Target volume per atom for GaInSb2 (R3m): a scan over biaxial strain in the (0001) plane

The target is a volume per atom of 32.6 Å³ for GaInSb2 (R3m), with a tolerance of 0.1 Å³. The setting varied is the biaxial strain in the (0001) plane. Each run uses PBE in GPAW. Calculations could be carried out at -2.4, -1.6, -0.8 and 0 % and at no other settings.

The starting point is 0 %. It gives 33.0 Å³. The value obtained so far is too high. Since stretching a crystal usually gives it more volume, the search moves to -0.8 %. This run gives 32.6 Å³. The result falls within the tolerance. In total, the search took two runs.